Share of P replaced by As required for a target volume per atom in Be2SiGeP4 (I-4)

Calculations with r2SCAN, carried out in VASP, were used to determine the share of P replaced by As at which the volume per atom of Be2SiGeP4 (I-4) equals 18.827 Å³ within 0.100 Å³. Calculations are available only at the following settings: 0, 25, 50, 75 and 100 %.

The first run, at 50 %, gives 18.176 Å³.

The value is too low, and a single point does not indicate the direction of change. A second run at 75 % gives 18.774 Å³. As the result falls within the tolerance, the search is complete.